### Screening crystals that contain manganese for a target value of the density

From 13 crystals that contain manganese, a crystal is to be identified whose density is 5.525 g/cm³, within 0.200 g/cm³. The density is obtained one candidate at a time from PET-OMat-S calculations in UPET. The candidates are listed below together with their known mean atomic mass.

```
candidate	mean atomic mass (u)
Mn2Pd (P-3m1)	72
BaMnAsP (I4/mmm)	75
Mg3Mn (Cu3Au type)	32
VMn3O8 (C2/m)	29
Mn2Al4CoCu (Pmmm)	43
MnFeCoNi5 (Pmm2)	58
MnFe3B2 (Fmm2)	41
MnCo2Ni (Pmm2)	58
Mn4Fe7RhSi4 (P-43m)	52
MgMnO2 (Cm)	28
SrMnF6 (Fm-3m)	32
MnAlInNi (P4/mmm)	64
LiMnPO4 (Pnma)	22
```

Since earlier results for crystals that contain manganese show that a higher mean atomic mass mostly accompanies a higher density, this relation serves as a guide in choosing among the candidates.

The search begins with MgMnO2. Its density is calculated to be 3.487 g/cm³.

To raise the result, the search moves to a higher mean atomic mass: Mn2Al4CoCu, with 43 u, gives 5.531 g/cm³.

This crystal therefore satisfies the condition, and the search ends after two runs.